**Search over biaxial strain in the (110) plane for a target mean nearest-neighbour distance of ZnCu (CsCl type)**

For ZnCu (CsCl type), the biaxial strain in the (110) plane is sought at which the mean nearest-neighbour distance equals 2.570 Å to within 0.005 Å. The runs were made in VASP 6.6.1 with PBE. The choice of setting is confined to -3.6, -2.4, -1.2 and 0 %, as runs cannot be performed anywhere else.

A first run was made at -1.2 %, giving 2.540 Å. With the value so far being too low, the search is moved towards 0 %, because stretching a crystal usually moves its atoms apart. This run gives 2.570 Å. The tolerance is met, so the search is ended here.